### Selecting from crystals of space group Pmn2_1 by density of states near the Fermi level

Target: a density of states near the Fermi level of 0.416 states/eV per atom within 0.009 states/eV per atom, among 9 crystals of space group Pmn2_1. Each candidate is calculated in turn with LDA in VASP. Prior structure relaxation: PBEsol.

The candidates with their known mean atomic mass:

\begin{tabular}{lr}
\hline
candidate & mean atomic mass (u) \\
\hline
HfVB2 & 62.8 \\
NiPdGe2 & 77.6 \\
PdPtSiGe & 100.6 \\
Pt2SiGe & 122.7 \\
TiMnSi2 & 39.7 \\
SnGeSiC & 57.9 \\
HfMnSi2 & 72.4 \\
ZrMnSi2 & 50.6 \\
CoAgGe2 & 78.0 \\
\hline
\end{tabular}

In earlier results for crystals of space group Pmn2_1, mean atomic masses and densities of states near the Fermi level mostly move in opposite directions: a higher mean atomic mass usually means a lower density of states near the Fermi level. This guides the choice.

For ZrMnSi2, the first candidate, density of states near the Fermi level is 0.478 states/eV per atom. The value is above the target, so the next candidate has a higher mean atomic mass. This is HfVB2 (62.8 u), which gives 0.416 states/eV per atom. Close enough to 0.416 states/eV per atom, so this is the crystal sought.